Screening crystals that contain niobium by their mean nearest-neighbour distance

Here 11 crystals that contain niobium are checked one at a time for a mean nearest-neighbour distance of 2.1281 Å, to within 0.0200 Å, using PBE in GPAW 26.7.0.

The table below gives the mean atomic mass of each candidate, which is known beforehand.

| candidate | mean atomic mass (u) |
|---|---|
| Ta3Nb3Zn4 (Amm2) | 108.31 |
| TaNbC2 (Ama2) | 74.47 |
| Ta4NbVC4 (C2/m) | 91.57 |
| Nb2Si3C5 (P3m1) | 33.01 |
| NbFeSn2O6 (P4/mmm) | 48.22 |
| Sr2ScNbO6 (I4/m) | 40.91 |
| TiNbAlC (P-3m1) | 44.94 |
| TaNb3P4 (Pmm2) | 72.95 |
| NbAs2 (C2/m) | 80.92 |
| Ti2Nb2Co5Ni (P4/mmm) | 63.49 |
| TiNbGe2 (Pmm2) | 71.51 |

Among crystals that contain niobium, a higher mean atomic mass has mostly gone with a larger mean nearest-neighbour distance in earlier results. That guides the choice here. The first candidate is Ta3Nb3Zn4. Its mean nearest-neighbour distance comes out at 2.5493 Å. That is above the target. A crystal with a lower mean atomic mass should help, so TiNbGe2 (71.51 u) is next, giving 2.7428 Å. With TiNbGe2 the result moved further from the target, so the mean atomic mass is only a rough guide. We continue. Since the result is too high, we turn to Nb2Si3C5, which has a lower mean atomic mass (33.01 u). It gives 1.9607 Å. By a linear estimate, the target needs a mean atomic mass of about 41.25 u. Among the remaining crystals, Sr2ScNbO6 is closest at 40.91 u. Its result is 2.1329 Å. Found it after four runs. The search ends.